# Screening crystals of two elements by effective hole mass

Which of 8 crystals of two elements has an effective hole mass of 2.559 mₑ, within 0.040 mₑ? The effective hole mass is calculated for one candidate at a time, with PBE+D3(BJ) in GPAW.

We start from earlier calculations. They give the following minimum direct gap for the candidates.

| candidate | structure | minimum direct gap (eV) |
|---|---|---|
| BeBr2 | Ibam | 5.480 |
| ZnO | wurtzite | 0.766 |
| YCl3 | C2/m | 4.585 |
| GaN | zinc blende | 1.551 |
| MgCl2 | Ibam | 4.992 |
| BAs | zinc blende | 3.300 |
| AuI | P4_2/ncm | 1.551 |
| CdCl2 | Ibam | 3.097 |

A rule from earlier results applies to crystals of two elements. Those with a larger minimum direct gap mostly have a larger effective hole mass. So the minimum direct gap guides the choice. Candidate one is CdCl2. Its calculated effective hole mass is 1.171 mₑ. That is too low. So a crystal with a larger minimum direct gap comes next: MgCl2, whose minimum direct gap is 4.992 eV. It gives 1.230 mₑ. This falls short. A larger minimum direct gap should help, so BeBr2 is tried. Its minimum direct gap is 5.480 eV, its result 2.564 mₑ. This is within the tolerance. It is the crystal we were looking for.